Pressure and the minimum direct gap of Cs2Ge2Br3Cl3 (P-4m2)

This section determines the pressure at which the minimum direct gap of Cs2Ge2Br3Cl3 (P-4m2) reaches 0.549 eV, within 0.020 eV. The question is answered by calculations with PBEsol in Quantum ESPRESSO 7.5. The atomic positions and cell shapes were taken from earlier relaxations carried out with PBE. Only the settings 0, 0.5, 1, 1.5 and 2 GPa are accessible to calculation.

An initial calculation at 0 GPa yields 0.802 eV. At the limit of the range the value obtained was higher than required. The search therefore moves inward to 0.5 GPa, for which the calculation gives 0.714 eV. A straight line fitted to the last two values meets the target at approximately 1.44 GPa. The run at 1.5 GPa, the setting closest to this estimate, returns 0.547 eV. This result meets the target of 0.549 eV: at 1.5 GPa, the value is 0.547 eV. The search required three runs in total.